Here the search runs over crystals, not settings: 12 crystals that contain antimony, each calculated in turn with PBEsol in VASP 6.6.1, until one has an effective hole mass of 3.596 mₑ within 0.050 mₑ.

We start from the band gap values of the candidates, which come from earlier calculations:

```
candidate,band gap (eV)
SrSb2O6 (P-31m),2.9
Sb4SeS5 (P2_1/m),1.0
Al2InSb3 (I-4m2),0.8
Al3SbAsP (C222_1),1.0
Al3Ga2SbAs4 (I-4m2),0.8
Al3In2Sb2As3 (Cm),0.6
CsRbAgSbCl6 (F-43m),1.1
Al2InSb3 (Cm),0.6
Al5GaSb6 (Cm),0.8
Al2Ga2SbAs2P (Ama2),0.7
Mg3SbAs (P2/m),0.4
NaSbO3 (Cmcm),1.0
```

We can use a trend from earlier results: in crystals that contain antimony, a larger band gap usually comes with a larger effective hole mass. Starting with Al3SbAsP, we get an effective hole mass of 0.243 mₑ. The result is below the target, so we move to a larger band gap. The crystal SrSb2O6, at 2.9 eV, gives 3.617 mₑ. This is the crystal we were looking for.